For InAs (wurtzite), find the biaxial strain in the (0001) plane that gives a volume per atom of 30.76 Å³, to within 0.10 Å³. You compute each setting with PBE in GPAW. You can run the calculation only at -3, -1.5, 0, +1.5 and +3 %.

You start at 0 % and obtain 29.41 Å³.

So far the result is too low. We know that stretching a crystal usually gives it more volume. This tells us which side to search, and the next run uses +3 %, which gives 30.73 Å³.

The value is within the tolerance, and the search ends after two runs.